Our goal is a crystal with an electron affinity of 3.9 eV, within 0.1 eV, chosen from 11 films with (110) faces. The calculations use LDA in CP2K 2026.2, and we run them for one candidate at a time.

For each candidate, the band gap is already known from earlier calculations. The table that follows lists them.

| candidate | crystal structure | film | band gap (eV) |
|---|---|---|---|
| Ga2Cu2Te3S(110) | – | 8 Å, S at the surface | 0.975 |
| AlAgSe2(110) | I-42d | 4.2 Å | 2.554 |
| TiSnS4(110) | Imma | 7.5 Å | 0.538 |
| BAs(110) | zinc blende | 11.9 Å | 0.159 |
| SiC(110) | zinc blende | 9.2 Å, H-capped | 2.030 |
| Mg2ZnSnO4(110) | – | 8 Å, Sn at the surface | 1.837 |
| GaP(110) | zinc blende | 3.9 Å | 1.723 |
| InN(110) | zinc blende | 5.4 Å | 0.572 |
| BP(110) | zinc blende | 12.8 Å | 0.313 |
| CsKO(110) | half-Heusler | 7.0 Å | 0.847 |
| Si(110) | diamond | 17.4 Å, H-capped | 0.778 |

Among films with (110) faces, a larger band gap mostly goes together with a smaller electron affinity, as earlier results show. This gives us a useful hint for choosing the next candidate. We begin the search with Mg2ZnSnO4(110). The result is 2.9 eV. Too low, so next comes CsKO(110) with a smaller band gap of 0.847 eV, giving 1.7 eV. The result for CsKO(110) does not follow the rule of thumb and moves away from the target. So we should not rely on the band gap alone. The search continues. Since the value is too low, a crystal with a smaller band gap is chosen next. This is BAs(110), with 0.159 eV, and it gives 5.1 eV. A linear estimate from the last two results suggests a band gap of about 0.402 eV. Among the crystals still left, BP(110) is nearest, at 0.313 eV. Its result is 5.3 eV. With BP(110), the value went the wrong way, even though the rule of thumb suggested otherwise. This shows that the band gap alone does not decide the result. The search goes on. Since the value exceeds the target, the next candidate should have a larger band gap. The calculation for Si(110), whose band gap is 0.778 eV, gives 3.8 eV. Because this result is within the tolerance, this crystal is the one we were looking for.